**Finding the pressure that gives LiGaSiO4 (C2/m) the wanted static permittivity**

Question: which pressure brings the static permittivity of LiGaSiO4 (C2/m) to 10.30, within 0.10? We use PBEsol calculations in VASP to find out. Pick the setting from this list: 0, 4, 8 and 12 GPa. Other values cannot be run.

The search starts at 0 GPa, with a result of 11.27.
The result of the first run, at an end setting, is too high. This leaves settings on one side only. So 8 GPa is the next choice. It gives 9.76.
From the last two runs, a straight line points to about 5.1 GPa. We use 4 GPa, the nearest available setting. The result is 10.32.
That meets the target of 10.30. No more runs are needed.

The next table shows every run described above, in order.

```
pressure (GPa)  static relative permittivity
0                                      11.27
8                                       9.76
4                                      10.32
```